### Reaching a target Fermi velocity for MnZnAlCu (P4mm) by adjusting the pressure

Here is our question. At which pressure does the Fermi velocity of MnZnAlCu (P4mm) reach 4.389 ×10⁵ m/s, within 0.010 ×10⁵ m/s? We answer it with PBE calculations in VASP. Only the following settings can be chosen for a run: 0, 4, 8 and 12 GPa.

Let us start with 0 GPa. The result is 4.585 ×10⁵ m/s. The first run sat at one end of the range of settings, and its result came out too high. That leaves settings on one side only. The next run, at 4 GPa, gives 4.454 ×10⁵ m/s. The last step went the right way. It did not go far enough. So we continue to 8 GPa, which gives 4.385 ×10⁵ m/s. This value lies within the tolerance. The search ends after three runs. We can also estimate the exact setting. Interpolating between the runs, exactly 4.389 ×10⁵ m/s is reached at about 7.77 GPa.

Every run we made so far appears in the table below. The runs are listed from first to last.

```
pressure (GPa)  mean Fermi velocity (×10⁵ m/s)
0                                        4.585
4                                        4.454
8                                        4.385
```